Here the strain normal to the plane of Ga4SbAsP2 (Cm) should come out at 1.105 %, within 0.200 %. The unknown is the biaxial strain in the (001) plane. We search for it with PET-OMAD-S runs in UPET 0.3.1. Only a fixed set of settings is allowed: -2.4, -1.2, +1.2 and +2.4 %.

At +2.4 %, the starting point, the value is -1.732 %. The current value is too low. It is known that a crystal that is stretched in a plane usually gets thinner across it. This points towards -1.2 %, which gives 0.985 %. The result falls within the tolerance. No further runs are needed.